Here the question is which of 13 crystals that contain sodium reaches a Young's modulus of 34.16 GPa, within 8.00 GPa. The candidates are calculated with MACE-MPA-0 in MACE, one at a time.

For each candidate, the formation energy is known from earlier calculations:

| candidate | formation energy (eV/atom) |
|---|---|
| Na2AlGaSi4O12 (C2) | -2.7537 |
| NaGa2AgTe4 (I-4) | -0.4498 |
| NaLiTa2O6 (Cmmm) | -2.7927 |
| NaScMn4As4 (C2/m) | -0.3877 |
| KNa2CuO2 (I4mm) | -1.2178 |
| Na2TaNbO6 (R-3) | -2.6943 |
| NaLiSc2Hf4O12 (Pm) | -3.4100 |
| NaSrIn3P4 (P-43m) | -0.3093 |
| NaAg7O4 (R-3m) | -0.3330 |
| NaNdTa2O6 (Fm-3m) | -2.8215 |
| NaGa6Pd (P4/mmm) | -0.2780 |
| Na4Mg4SbP3 (Cm) | -0.4122 |
| Na2HgSiO4 (C222_1) | -1.9431 |

For crystals that contain sodium, a higher formation energy has mostly gone together with a lower Young's modulus in earlier results. We use this to decide which candidate to try.

For the first candidate, NaScMn4As4, the Young's modulus is 71.17 GPa. This is too high, so a crystal with a higher formation energy comes next: NaSrIn3P4, with -0.3093 eV/atom. It gives 29.06 GPa. Since the result lies within the tolerance of the target, this is the crystal we were searching for.